Among 10 crystals of space group R3m, I looked for one with a minimum direct gap of 3.300 eV, within 0.100 eV, calculating one at a time with PBE in VASP 6.6.1.

Here is the volume per atom for each candidate, taken from earlier calculations:

| candidate | volume per atom (Å³) |
|---|---|
| BaSrZr2O6 | 14.91 |
| ZnCdTeSe | 29.63 |
| GeS | 20.99 |
| ZnCd3SeS3 | 25.37 |
| AlIn6P7 | 25.59 |
| Mg2Cd2Te3Se | 33.58 |
| Mg4Zn3O7 | 9.85 |
| GaInAsP | 25.11 |
| NaNbO3 | 12.73 |
| Si3SnO8 | 19.81 |

To choose, I relied on what earlier results show for crystals of space group R3m: where the volume per atom is larger, the minimum direct gap is mostly smaller. Starting with ZnCdTeSe, I got a minimum direct gap of 0.606 eV. With the result too low, NaNbO3 came next because of its smaller volume per atom (12.73 Å³). It gave 3.412 eV. A linear estimate from the last two results gives a volume per atom of about 13.40 Å³. The nearest candidate still left was BaSrZr2O6 (14.91 Å³), which gave 3.249 eV. That matches the target of 3.300 eV, so the search among the crystals ended here after three runs.